# Matching a required Fermi velocity within a set of crystals of space group I-4m2

Using GPAW at the PBE level, I search 15 crystals of space group I-4m2 for a Fermi velocity of 10.55 ×10⁵ m/s, with a tolerance of 0.40 ×10⁵ m/s, calculating one candidate at a time. The geometries come from an earlier relaxation with PBEsol, not from the method used for the properties.

For guidance, the table below gives the known mean atomic mass of each candidate.

| candidate | mean atomic mass (u) |
|---|---|
| AlCoNiRh | 61.88 |
| InSi | 71.45 |
| CdTe | 120.00 |
| MnFeNi2 | 57.04 |
| NbAl2Co | 51.45 |
| NbAl2Ru | 61.98 |
| Ti2NiSi | 45.63 |
| NbRuGe2 | 84.81 |
| AlSb | 74.37 |
| SiSn | 73.40 |
| RbMnTe2 | 98.90 |
| AlCoNiCu | 52.04 |
| NbAl2Ir | 84.77 |
| Fe2CoNi | 57.33 |
| NbAl2Ni | 51.39 |

Earlier results for crystals of space group I-4m2 show that those with a higher mean atomic mass mostly have a higher Fermi velocity. I use this trend to guide the choice of the next candidate.

I begin with NbAl2Ir and find a Fermi velocity of 3.28 ×10⁵ m/s. With the result below the target, I move to RbMnTe2, whose mean atomic mass of 98.90 u is higher. The calculation gives 3.92 ×10⁵ m/s. Since the value is too low, the next candidate should have a higher mean atomic mass. I take CdTe (120.00 u), which yields 10.58 ×10⁵ m/s. This crystal is the one sought, as its value is close enough to 10.55 ×10⁵ m/s to meet the tolerance.